# Reaching a target lattice parameter b in PdPtSi2 (Pmn2_1) by adjusting the share of Si replaced by Sb

Which share of Si replaced by Sb gives PdPtSi2 (Pmn2_1) a lattice parameter b of 5.71 Å, within 0.01 Å? Calculations with SevenNet-l3i5, carried out in SevenNet, settle this. Runs can be carried out at 0, 6.25, 12.5 and 25 %, and at no other setting.

The initial run is made at 25 % and gives 5.76 Å. The first run used an extreme setting, and its value was too high. Only settings on one side therefore remain. The next run uses 12.5 %. It gives 5.73 Å.

A linear estimate based on the two most recent runs gives about 4.2 %. The nearest setting available is 6.25 %, and the result there is 5.70 Å. This result is within the tolerance. No further run is needed.